### Selection among crystals that contain aluminium by formation energy

The target is a formation energy of −0.09 eV/atom, with a tolerance of 0.02 eV/atom, and the candidates are 14 crystals that contain aluminium. Their formation energy is calculated individually with PBE in VASP. Known values of the mean atomic mass for the candidates are as follows.

```
candidate,structure,mean atomic mass (u)
ScAlIn2N4,P4mm,45
AlInB2N4,P-4m2,27
Zn2AlCu3,P4/mmm,58
TiAl4W,F-43m,57
TbMn2Al8Cu2,C2/m,47
AlIn5P6,Pm,66
Al2GaSbN4,P3m1,38
Ta4AlCo8Ag3,I4/mmm,97
Ti3Al2NiC,Fd-3m,38
Al2Ga2SbAs3,Cmm2,67
AlCoPt,P3m1,94
AlGaIn2O6,P-6m2,42
Hf6Al16Co7,Fm-3m,66
AlP,R-3m,29
```

For crystals that contain aluminium, previous calculations indicate that the formation energy is mostly higher where the mean atomic mass is higher. The candidates are selected on this basis.

For Al2GaSbN4, the first candidate, the calculation gives −0.51 eV/atom.

The result falls short of the target. The next candidate is therefore TiAl4W, whose mean atomic mass is higher at 57 u. Its result is −0.09 eV/atom.

This is the crystal that was looked for, and the search stops here.